Which share of Bi replaced by Sn gives Bi5Sb3 (R3m) a lattice parameter a of 8.82 Å, within 0.01 Å? Runs with r2SCAN+rVV10+SOC in the unnamed code settle it. No setting other than 0, 5, 10 and 20 % can be run.

Starting point: 5 %, giving 8.90 Å.

The value is too high, and with only one run the direction is open, so a second run is made at 10 %. Result: 8.88 Å.

A straight line through the last two results points to roughly 25.0 %. We take 20 %, the nearest setting available, and get 8.82 Å.

That meets the target 8.82 Å within the tolerance. Search complete after three runs.